The question is at which biaxial strain in the (0001) plane the in-plane stress of Ru (hcp) comes to −5.8 GPa, within 0.9 GPa. It is settled by EAM calculations run in LAMMPS. We can run at -1.6, -0.8, +0.8 and +1.6 %, nothing in between.

Starting at +1.6 %: 3.9 GPa. More stretching needs more tensile stress. With the current value too high, that points to +0.8 %, which gives 1.8 GPa. By a straight line through the last two points, the target lies at about −2.10 %. The run at −1.6 %, the closest setting available, gives −13.1 GPa. Following a straight line through the last two runs, about −0.42 % should hit the target. At −0.8 %, the nearest setting available, the result is −6.1 GPa. This is within the tolerance, so the search ends.